**Which pressure gives Zr (hcp) the wanted maximum zone-centre phonon frequency without LO shift**

PBEsol calculations in CP2K are used to find at which pressure the maximum zone-centre phonon frequency without LO shift of Zr (hcp) equals 190 cm⁻¹, within 1 cm⁻¹. Calculations can be carried out only at the following settings: 0, 2, 4 and 6 GPa.

A first run at 0 GPa yields 165 cm⁻¹. Because the opening run used the extreme setting and fell short of the target, the remaining options all lie on one side of it. Next in line is 2 GPa, with a result of 174 cm⁻¹. Next, a linear estimate through the last two runs gives about 5.6 GPa, so the run is made at 6 GPa, the nearest available. It gives 190 cm⁻¹. Here the result falls within the tolerance, which concludes the search.